## WMoS4 (single layer): finding the biaxial strain in its plane that gives the wanted mean nearest-neighbour distance

Here we look for a biaxial strain in its plane that brings the mean nearest-neighbour distance of WMoS4 (single layer) to 2.3978 Å. The tolerance is 0.0008 Å. The runs use PET-OMAD-S in UPET. Pick from 0, +0.75, +1.5 and +2.25 %. Those are the only settings we can run.

First run: at 0 %, we get 2.3925 Å. The last value was too low. Since stretching a crystal usually moves its atoms apart, the right move is toward +0.75 %. The result there is 2.3975 Å. That falls within the tolerance. We are done after two runs.